## Search among crystals of space group P6_3/mmc by minimum direct gap

Sought is the one among 8 crystals of space group P6_3/mmc whose minimum direct gap equals 1.77 eV within 0.06 eV. Each candidate is calculated in turn with GLLB-SC using GPAW. Geometries come from an earlier relaxation with rVV10.

The following table lists the known mean atomic mass of every candidate.

<table>
<tr><th>candidate</th><th>mean atomic mass (u)</th></tr>
<tr><td>MoSe2</td><td>84.6</td></tr>
<tr><td>GaN</td><td>41.9</td></tr>
<tr><td>WS2</td><td>82.7</td></tr>
<tr><td>BN</td><td>12.4</td></tr>
<tr><td>MoTe2</td><td>117.0</td></tr>
<tr><td>MoS2</td><td>53.4</td></tr>
<tr><td>WSe2</td><td>113.9</td></tr>
<tr><td>WTe2</td><td>146.3</td></tr>
</table>

Guiding the choice is a trend seen in earlier results for crystals of space group P6_3/mmc: a higher mean atomic mass mostly goes with a smaller minimum direct gap.

A first calculation, for MoS2, yields a minimum direct gap of 1.88 eV. The next candidate, WS2, has a higher mean atomic mass (82.7 u), as the last result was too high. It gives 2.06 eV. With WS2, the result moved away from the target, so factors other than the mean atomic mass play a part. The search goes on. For WSe2, chosen for its higher mean atomic mass of 113.9 u after a result that was too high, the calculation gives 1.79 eV. Since the result falls within the tolerance of the target, this crystal is the answer and the search ends.